**Finding the biaxial strain in the (001) plane that gives ZnIn2Te4 (I-4) the wanted density**

To find at which biaxial strain in the (001) plane the density of ZnIn2Te4 (I-4) comes to 6.08 g/cm³, within 0.01 g/cm³, we ran calculations with LDA in GPAW. Calculations can be run only at the following settings: -1, -0.5, 0, +0.5 and +1 %.

The search begins at 0 %. The result is 6.11 g/cm³. The value so far is too high. Since stretching a crystal usually lowers its density, the next run moves to +0.5 %, which gives 6.08 g/cm³. The value falls within the tolerance of the target, which completes the search in two runs.